This search targets a lattice parameter a of 3.1510 Å (within 0.0009 Å) for Mo (bcc), varying the pressure. All runs use rev-vdW-DF2 in CP2K. Runs can be performed at 0, 1.5, 3 and 4.5 GPa, but not at any intermediate setting.

Our first run is at 4.5 GPa and gives 3.1400 Å. The value we have is too low, and pressure usually shortens the lattice parameters. This places the next run at 1.5 GPa, which returns 3.1513 Å.

This matches the target of 3.1510 Å within the tolerance, so the search ends. By interpolation, the setting for exactly 3.1510 Å is close to 1.58 GPa.